## Searching films that contain selenium for a given surface energy

Problem: from 10 films that contain selenium, find a crystal with a surface energy of 1.15 J/m² (tolerance 0.01 J/m²). The surface energy is computed with Stillinger-Weber in LAMMPS for one candidate at a time. The mean nearest-neighbour distance of each candidate is known from earlier calculations and is listed below.

| candidate | crystal structure | film | mean nearest-neighbour distance (Å) |
|---|---|---|---|
| Zn3CdHg2Se6(010) | Cm | 19.0 Å | 2.4965 |
| ZnCdTeSe(11-20) | R3m | 15.3 Å | 2.5468 |
| Zn2SeS(010) | Pmc2_1 | 20.5 Å | 2.3850 |
| Cd3Hg2SeS4(100) | I-4m2 | 8.3 Å | 2.5396 |
| Zn3SeS2(010) | Imm2 | 5.8 Å | 2.3744 |
| Cd5HgTe3Se3(010) | Cm | 6.7 Å | 2.6673 |
| Cd4Te2SeS(11-20) | R3m | 11.0 Å | 2.6480 |
| ZnCd2Se3(100) | I-4m2 | 8.5 Å | 2.5365 |
| Zn5Te3Se2(11-20) | R3m | 8.5 Å | 2.5438 |
| Zn3Cd3TeSe3S2(10-10) | P31m | 6.3 Å | 2.4615 |

For films that contain selenium, earlier results suggest that a larger mean nearest-neighbour distance usually comes with a lower surface energy, so the choice follows that trend.

For Zn2SeS(010), chosen first, the result is 0.86 J/m². A candidate with a smaller mean nearest-neighbour distance should bring the value up. The next one is Zn3SeS2(010), whose mean nearest-neighbour distance is 2.3744 Å, and it gives 1.14 J/m². Since this value is within the tolerance of the target, the crystal is the one sought, found after two runs.